Finding a crystal with a given formation energy among crystals that contain aluminium

Among 12 crystals that contain aluminium, we looked for one with a formation energy of -1.66 eV/atom, allowing 0.07 eV/atom, and evaluated the candidates one by one with PBEsol in the unnamed plane-wave code.

Earlier calculations give the mean nearest-neighbour distance of each candidate, listed below.

| candidate | structure | mean nearest-neighbour distance (Å) |
|---|---|---|
| Al5Cu4Ag | Cm | 2.470 |
| Ta3AlNi8 | R3m | 2.474 |
| AlI | NiAs type | 3.212 |
| Al2NiPt5 | I4/mmm | 2.694 |
| YSc3Al2N6 | C2/m | 2.102 |
| AlAgO2 | P3m1 | 1.971 |
| AlGaIn2Sb2As2 | Fmm2 | 2.578 |
| AlGaInP3 | P3m1 | 2.387 |
| Al5Ag | P4/mmm | 2.822 |
| Al3Ir | P6_3/mmc | 2.505 |
| TaAl3 | I4/mmm | 2.707 |
| AlGaO3 | R-3c | 1.843 |

Earlier results for crystals that contain aluminium show that those with a larger mean nearest-neighbour distance mostly have a higher formation energy, which guides the choice among these candidates. Starting with AlAgO2, we obtain -1.94 eV/atom. As this falls short of the target, we moved to YSc3Al2N6, a crystal with a larger mean nearest-neighbour distance (2.102 Å), which gives -1.63 eV/atom. With this the target of -1.66 eV/atom is met within the tolerance, and this crystal is the answer.